For YSc2Al2InN6 (C2), the strain along [010] under uniaxial stress giving a transverse strain of −0.31 % within 0.04 % is sought through PET-OMAD-S calculations in UPET 0.3.1. We considered exclusively the values -1.6, -0.8, +0.8 and +1.6 %.

We start at +0.8 % and obtain −0.18 %. Physical reasoning sets the next step: a crystal that is stretched in one direction usually shrinks across it. As the value is too high, the search continues at +1.6 % and obtains −0.38 %. Although the target of −0.31 % falls between the results for +0.8 % and +1.6 %, neither neighbouring setting is within the tolerance. The nearest result, −0.38 %, comes from +1.6 %. Interpolating linearly gives an estimate of about +1.32 %.